We ask at which strain along [0001] under uniaxial stress the density of NiBi (NiAs type) reaches 11.146 g/cm³, within 0.005 g/cm³. optB88-vdW calculations in VASP answer this. Calculations are available only at -2, -1, 0, +1 and +2 %.

The first run, at 0 %, gives 11.168 g/cm³.

So far the value is too high. The next setting is +1 %, chosen because stretching a crystal usually lowers its density. It gives 11.143 g/cm³. It matches the target of 11.146 g/cm³ within the tolerance. No further runs are needed.